Target: an ionisation energy of 6.387 eV within 0.060 eV, among 13 films that contain selenium. Each candidate is calculated in turn with PBE in GPAW with local orbitals.

Earlier calculations give the band gap of each candidate:

```
candidate         crystal structure                     film  band gap (eV)
Ga4TeSe5(010)                     –  12 Å, Te at the surface          1.130
Mg2SeS(11-20)                  P3m1                   12.5 Å          2.928
Cd2HgSeS2(11-20)               P3m1                    8.5 Å          1.226
MgCdSeS(11-20)                 P3m1                    8.4 Å          2.141
PtTeSe(11-20)                 P-3m1                    3.9 Å          0.281
HgSe(110)               zinc blende                   11.1 Å          0.342
Cd2SeS(11-20)                  P3m1                    8.6 Å          1.719
In2Se3(100)                    Imm2                    4.2 Å          1.887
Ga4Se5S(010)                      –   12 Å, S at the surface          1.265
Ge3TeSeS(010)                    Cm                    6.0 Å          0.774
Pb2SeS(11-20)                  R-3m                    8.6 Å          1.257
TaNbSe3(010)                 P2_1/m                    5.2 Å          0.391
GeSe2(110)                    I-42d                   15.0 Å          1.357
```

The search is guided by earlier results for films that contain selenium: where the band gap is larger, the ionisation energy is mostly higher as well. First candidate: Ga4Se5S(010), 5.283 eV. Below the target, so a larger band gap is tried next. MgCdSeS(11-20), at 2.141 eV, gives 6.127 eV. Since the target is undershot, the next candidate is Mg2SeS(11-20), whose band gap is larger at 2.928 eV, and it returns 6.416 eV. Close enough to 6.387 eV, so this is the crystal sought.